### The mean nearest-neighbour distance of MgZnSeS (R3m) as a function of share of Zn replaced by Cd

At which share of Zn replaced by Cd does the mean nearest-neighbour distance of MgZnSeS (R3m) reach 2.503 Å, within 0.004 Å? We answered this with calculations using PET-MAD-S 1.6 in UPET. Calculations are available only at 0, 33.3, 66.7 and 100 %, so the answer is limited to these settings.

Starting at 33.3 %, we obtain 2.444 Å. The value is below the target, but a single run gives no direction, so we tried 0 % next and obtained 2.430 Å. Moving the wrong way, the result called for a run on the other side, at 66.7 %, which yields 2.462 Å. Since the value moved toward the target without reaching it, we went on to 100 %, which yields 2.504 Å. This lies within the tolerance around the target of 2.503 Å, so the search ends after four runs.